### Selection of a crystal with a specified minimum optical phonon frequency from crystals that contain platinum

The question addressed was which of 11 crystals that contain platinum attains a minimum optical phonon frequency of 51.0 cm⁻¹, within 4.0 cm⁻¹. The minimum optical phonon frequency was calculated successively for single candidates, using PBEsol with the unnamed code. The table below gives the mean nearest-neighbour distance of each candidate, as obtained in earlier calculations.

```
candidate           mean nearest-neighbour distance (Å)
Pd3Pt (Cu3Au type)                                 2.75
Pt6SiGe2 (P-62m)                                   2.47
PtRh3 (Cu3Au type)                                 2.70
Au3Pt (Cu3Au type)                                 2.86
TaPt (P4/nmm)                                      2.68
PtAs (NiAs type)                                   2.61
Al6NiCuPt2 (P3m1)                                  2.47
AlInPt6 (P4/mmm)                                   2.73
Pt3Rh (Cu3Au type)                                 2.75
BaPtSi3 (I4mm)                                     2.62
TaPt (P4/mmm)                                      2.79
```

The selection is guided by earlier results for crystals that contain platinum, in which a larger mean nearest-neighbour distance mostly went with a higher minimum optical phonon frequency.

1. For Pt3Rh, calculated first, the result was 132.8 cm⁻¹.
2. The value exceeds the target. Accordingly, Pt6SiGe2, whose mean nearest-neighbour distance is smaller at 2.47 Å, was calculated next and yielded 51.9 cm⁻¹.

This crystal meets the tolerance and is recorded as the result of the search, which required two runs.